Which of the crystals that contain oxygen has the wanted shear modulus

The task is to find, among 14 crystals that contain oxygen, a crystal with a shear modulus of 121.5 GPa, within 3.0 GPa. We calculate the shear modulus for one candidate after another, with PBEsol in VASP. Before starting, it helps to recall the formation energy of the candidates, known from earlier calculations:

<table>
<tr><th>candidate</th><th>structure</th><th>formation energy (eV/atom)</th></tr>
<tr><td>BeO</td><td>P4_2/mnm</td><td>-2.83</td></tr>
<tr><td>Li4SnO4</td><td>Cmcm</td><td>-1.93</td></tr>
<tr><td>CdCuO2</td><td>P-4m2</td><td>-0.78</td></tr>
<tr><td>KLiTa2O6</td><td>Fm-3m</td><td>-2.70</td></tr>
<tr><td>LiTaO2</td><td>P6_3/mmc</td><td>-2.49</td></tr>
<tr><td>LaScAl2O6</td><td>P4/mmm</td><td>-3.21</td></tr>
<tr><td>HfSiGeSnO8</td><td>Cmm2</td><td>-2.39</td></tr>
<tr><td>Ca3PbO</td><td>Pm-3m</td><td>-1.64</td></tr>
<tr><td>WSn3O8</td><td>Immm</td><td>-1.77</td></tr>
<tr><td>GaBiO3</td><td>cubic perovskite</td><td>-1.46</td></tr>
<tr><td>Na2TiO3</td><td>Immm</td><td>-2.38</td></tr>
<tr><td>Y3InO</td><td>Pm-3m</td><td>-1.55</td></tr>
<tr><td>Ca2TiSnO6</td><td>R3</td><td>-2.78</td></tr>
<tr><td>BaNaNbSnO6</td><td>F-43m</td><td>-2.47</td></tr>
</table>

Among crystals that contain oxygen, a higher formation energy has mostly gone together with a lower shear modulus in earlier results. This helps us decide which candidate to try next. For LiTaO2, the first crystal we calculate, the shear modulus is 115.4 GPa. That lies below the target, so we look for a lower formation energy. The choice is KLiTa2O6, whose formation energy is -2.70 eV/atom, and the result is 119.9 GPa. This is close enough to the target, so we have found the crystal in question.